Aim: among 13 crystals that contain arsenic, find one with a mean nearest-neighbour distance of 1.7241 Å, within 0.0300 Å. Candidates are calculated one by one with LDA in GPAW. Known mean atomic mass of the candidates:

<table>
<tr><th>candidate</th><th>mean atomic mass (u)</th></tr>
<tr><td>AlGa2As2P (I-4m2)</td><td>57.9</td></tr>
<tr><td>In3As2P (P3m1)</td><td>87.5</td></tr>
<tr><td>GaAs (NiAs type)</td><td>72.3</td></tr>
<tr><td>BiAsTeSe2 (R3m)</td><td>113.9</td></tr>
<tr><td>Sc2SbAs (P4/mmm)</td><td>71.6</td></tr>
<tr><td>B2AsN (P3m1)</td><td>27.6</td></tr>
<tr><td>Cu3AsSe4 (P-43m)</td><td>72.7</td></tr>
<tr><td>GaAlAs2 (I-42d)</td><td>61.6</td></tr>
<tr><td>Al4Bi2SbAs (P-42m)</td><td>90.3</td></tr>
<tr><td>Ga2AsN (P3m1)</td><td>57.1</td></tr>
<tr><td>Al2GaAs2P (Imm2)</td><td>50.8</td></tr>
<tr><td>AlIn2As3 (I-4m2)</td><td>80.2</td></tr>
<tr><td>Al4AsP3 (Cm)</td><td>34.5</td></tr>
</table>

Among crystals that contain arsenic, those whose mean atomic mass is higher have mostly shown a larger mean nearest-neighbour distance in earlier results. The search uses this as a guide.

AlGa2As2P comes first. Its mean nearest-neighbour distance is 2.4007 Å. This is too high. The next candidate should have a lower mean atomic mass. B2AsN, at 27.6 u, gives 1.7071 Å. This crystal is the one the search was looking for.